Which of the crystals of three elements has the wanted mean nearest-neighbour distance

Among 13 crystals of three elements, I looked for one with a mean nearest-neighbour distance of 2.644 Å, within 0.050 Å. I calculated the mean nearest-neighbour distance with PBE+D3(BJ) in VASP, one candidate at a time.

Here are the candidates with their mean atomic mass, which I had before the search.

```
candidate,structure,mean atomic mass (u)
ScB6N7,Fmm2,15
ZrMoS4,Pmma,53
BeSiN2,P-6m2,16
W2TeSe3,P-3m1,122
TaInCl8,P2,58
Sb4As3I3,Cm,109
TiNbS4,C2/m,45
SiPBr,Ima2,46
GaSbBr,P-3m1,90
SbSCl,Pnma,63
W3MoO8,P-6m2,65
NbSbI,P3m1,114
MoTeSe,P2_1/m,101
```

I chose candidates using a trend from earlier results for crystals of three elements. Within this group, a higher mean atomic mass is mostly accompanied by a larger mean nearest-neighbour distance. I started with ZrMoS4, whose mean nearest-neighbour distance came out as 2.444 Å. The result was below the target, so the next run was W3MoO8, with its higher mean atomic mass of 65 u. It gave 2.047 Å. Against the rule of thumb, W3MoO8 took the value further from the target. The mean atomic mass evidently does not decide everything, but I continued the search. To bring the value up, I turned to a crystal with a higher mean atomic mass. That was NbSbI, at 114 u, which gave 2.811 Å. A straight line through the last two results puts the target at a mean atomic mass of about 103 u. Of the candidates left, MoTeSe comes nearest with 101 u, and it gave 2.615 Å. Since this result is within the tolerance, I stopped here. This is the crystal the search was for.